Among 12 crystals that contain chlorine, which one has an effective electron mass of 0.255 mₑ, within 0.030 mₑ? r2SCAN calculations in VASP are run for one candidate at a time. Band gap for each candidate, from earlier calculations:

```
candidate,band gap (eV)
NaAgCl2 (P3m1),2.6
Rb2Au2I5Cl (Cm),0.7
SnPbSb2Cl2O4 (Amm2),2.2
KClF4 (I4/mcm),4.0
Ca3AsCl3 (Pm-3m),2.2
K3SiCl7 (P4/mbm),3.9
Cs2NaAlCl6 (Fm-3m),4.9
Cs2SnPbCl6 (Fm-3m),1.7
NaLiSn4Cl10 (I422),3.1
Cs2SnPbBr4Cl2 (I4/mmm),1.3
Li4I3Cl (Pm-3m),4.9
SnPbBiSbCl2O4 (Cm),2.0
```

The choice follows a trend seen in earlier results for crystals that contain chlorine. There, a larger band gap mostly means a larger effective electron mass.

Starting with Cs2NaAlCl6 gives an effective electron mass of 0.451 mₑ.

That is too high. So the next candidate has a smaller band gap: K3SiCl7, with 3.9 eV. It gives 1.039 mₑ.

K3SiCl7 goes against the rule of thumb. Its result is further from the target. The band gap alone does not decide. The search continues. To lower the result, we select Cs2SnPbCl6, with a smaller band gap of 1.7 eV. Its value is 0.245 mₑ.

This crystal meets the target. Done.